The task here is to pick out, from 12 crystals of space group Cm that contain phosphorus, one with a formation energy of −0.394 eV/atom to within 0.020 eV/atom. The formation energy is calculated one crystal after another, using SevenNet-l3i5 in SevenNet. We already have the volume per atom for all candidates from earlier calculations:

```
candidate   volume per atom (Å³)
Al3Ga3AsP5                  21.2
Ga2In2SbP3                  25.7
AlB5P6                      12.7
Ga5InSb3P3                  25.7
GaPN2O                      12.1
AlIn4As4P                   27.7
TaWMoAsP2                   15.7
AlGa5P5N                    18.9
TaNbP2                      16.0
Ga5As2PN2                   17.5
Al6Sb3As2P                  26.5
TaWMoAs2P                   16.4
```

The choice leans on earlier results for crystals of space group Cm that contain phosphorus, where a larger volume per atom has mostly meant a higher formation energy.

The first run is for Ga5As2PN2: −0.172 eV/atom.

Too high. Going to a smaller volume per atom, I picked AlB5P6 (12.7 Å³), which gives −0.383 eV/atom.

That is the one. Finished after two runs.